### Which of the crystals that contain yttrium has the maximum zone-centre phonon frequency without LO shift we want

Among 11 crystals that contain yttrium, I searched for one with a maximum zone-centre phonon frequency without LO shift of 657.04 cm⁻¹, within 20.00 cm⁻¹. The calculations used PBEsol in VASP 6.6.1, one candidate per run.

Here is the volume per atom of each candidate, taken from earlier calculations.

| candidate | volume per atom (Å³) |
|---|---|
| LuY (CsCl type) | 29.5 |
| YAlCO (P6_3mc) | 13.2 |
| YAl3 (Fm-3m) | 19.5 |
| Li4YTaO6 (C2) | 10.1 |
| YCuTeO (Pmm2) | 20.3 |
| LiYTe2 (R-3m) | 27.5 |
| Y3ScGa2N6 (C2/m) | 12.2 |
| Y3Sc2AlN6 (P2/m) | 12.3 |
| YScIn2N4 (Pmmm) | 12.7 |
| YAlN2 (P-4m2) | 13.9 |
| La2YScO6 (P3m1) | 14.0 |

For crystals that contain yttrium, earlier results link the two properties in opposite directions. Those with a larger volume per atom mostly have a lower maximum zone-centre phonon frequency without LO shift. I picked candidates on that basis.

1. The first candidate is Li4YTaO6. Its maximum zone-centre phonon frequency without LO shift comes out as 751.25 cm⁻¹.
2. The result is above the target. I moved to a crystal with a larger volume per atom, YScIn2N4 with 12.7 Å³. It comes out at 566.23 cm⁻¹.
3. The last two results, on a straight line, reach the target at a volume per atom near 11.4 Å³. Among the candidates left, Y3ScGa2N6 is nearest with 12.2 Å³. It comes out at 599.86 cm⁻¹.

The short answer is that the search found nothing. In total it took three runs. Based on what we computed and on the search rule, the volume per atom we need lies between 10.1 Å³ and 12.2 Å³. I went through the candidates we had not tried yet. None of them has a volume per atom in that range. The best we got was 599.86 cm⁻¹, for Y3ScGa2N6.